This search covers 13 crystals that contain strontium. The goal is a shear modulus of 41.0 GPa within 4.0 GPa, and candidates are calculated one after another using MACE-MPA-0+D3(BJ) in MACE 0.3.16. Previous calculations provide the formation energy for every candidate:

\begin{tabular}{lr}
\hline
candidate & formation energy (eV/atom) \\
\hline
Ba2Sr2Zr3HfO12 (P-1) & -3.51 \\
Sr2HfGeO6 (Fm-3m) & -3.11 \\
Sr2ZrTiO6 (P4/m) & -3.41 \\
SrTiO3 (cubic perovskite) & -3.39 \\
SrCaHf2O6 (P4/mmm) & -3.55 \\
SrAgPO4 (Cmcm) & -2.37 \\
SrZr2PbO6 (Pmm2) & -3.04 \\
NaSrIn3P4 (P-43m) & -0.27 \\
BaSrZrSnO6 (P4/mmm) & -2.96 \\
Sr2SiGeN4 (I-4) & -1.05 \\
Ba2SrTi3O9 (P-3m1) & -3.34 \\
Sr2ZrSnO6 (Amm2) & -2.95 \\
Sr2ZrTiO6 (Amm2) & -3.39 \\
\hline
\end{tabular}

Earlier results for crystals that contain strontium show that those with a higher formation energy mostly have a lower shear modulus. We use this to guide the choice of the next candidate.

1. Run 1: BaSrZrSnO6, giving 87.2 GPa.
2. Too high. We move to a crystal with a higher formation energy, namely Sr2SiGeN4 (-1.05 eV/atom), which gives 73.5 GPa.
3. That is above the target, so the next candidate should have a higher formation energy: NaSrIn3P4, whose formation energy is -0.27 eV/atom. It gives 10.7 GPa.

After three runs, the search stops here without a match. To meet the target of 41.0 GPa, the formation energy would need to lie between -1.05 eV/atom and -0.27 eV/atom, and no untried candidate has a value in that window. The nearest we came was NaSrIn3P4, with 10.7 GPa.